**Searching crystals that contain magnesium for a specified bulk modulus**

The task is to find which of 15 crystals that contain magnesium has a bulk modulus of 123.7 GPa, within 4.0 GPa. The bulk modulus is calculated for one candidate at a time with MACE-MPA-0 in MACE 0.3.16. Earlier calculations give the following values of formation energy for the candidates.

| candidate | structure | formation energy (eV/atom) |
|---|---|---|
| MgTiB2O6 | R-3 | -2.84 |
| MgZnSi2Sb4 | I-4 | 0.01 |
| Mg2Cd3HgTe6 | Cm | -0.57 |
| MgCdSn2O4 | Pm | -1.58 |
| Mg3HgO4 | Cm | -2.12 |
| MgCuP | Pnma | -0.43 |
| Mg3Hg3Se5S | P31m | -0.73 |
| MgZn2Cd2S5 | R3m | -0.84 |
| MgSc2In2CdO8 | Pm | -2.39 |
| Mg3B2Se6 | Pnnm | -0.70 |
| MgIn2GeO6 | P-6m2 | -1.84 |
| MgSiAs2 | P3m1 | -0.16 |
| Mg2CdSnSe4 | P4/mmm | -0.80 |
| Mg3ZnO4 | P3m1 | -2.46 |
| Mg2Zn3Se4S | R3m | -0.96 |

Within crystals that contain magnesium, earlier results associate a higher formation energy mostly with a lower bulk modulus, which guides the choice.

1. For the first candidate, Mg3HgO4, the bulk modulus comes out as 94.0 GPa.
2. With the value too low, the next choice is MgTiB2O6, whose formation energy of -2.84 eV/atom is lower. The calculation gives 148.4 GPa.
3. A straight line through the last two results places the target at a formation energy of about -2.51 eV/atom. Of the remaining candidates, Mg3ZnO4 comes closest, at -2.46 eV/atom, and gives 122.0 GPa.

The target of 123.7 GPa is met by Mg3ZnO4, which gives 122.0 GPa.